Selection by Debye temperature within a set of crystals that contain cobalt

The question is which of 12 crystals that contain cobalt has a Debye temperature of 690 K, within 8 K. The Debye temperature is calculated one candidate at a time with PET-OMat-S in UPET 0.3.1. For each candidate, the volume per atom is already available from earlier calculations. These values are collected in the following table.

```
candidate    structure  volume per atom (Å³)
NbGaCo2         P4/mmm                  13.1
Mn4Co3Pd        P4/mmm                  12.5
NbAlCoNi          Pmmm                  13.4
Co4Pd           I4/mmm                  11.8
FeCoNi2B4         Pmm2                   7.9
Al4Co2RhRu      I4/mmm                  12.6
Ta3Co3RuGe          R3                  14.7
CoNi2PdPt           Pm                  12.9
GdCoAgB2         I-4m2                  13.0
CoNi4Pt3Si8         Pm                  13.4
Co2Ni3Cu3        P-4m2                  11.2
Nb3Co7W3           R3m                  13.3
```

Within crystals that contain cobalt, the volumes per atom and Debye temperatures from earlier results mostly move in opposite directions. A larger volume per atom thus points to a lower Debye temperature. This guides which candidate is tried next.

Candidate one is NbAlCoNi. Its calculated Debye temperature is 382 K. Too low, so we move to a smaller volume per atom. The candidate is Co2Ni3Cu3, at 11.2 Å³. The calculation yields 425 K. This is too low. A crystal with a smaller volume per atom is next: FeCoNi2B4, with 7.9 Å³. It gives 693 K. This crystal fulfils the target of 690 K. The search is complete.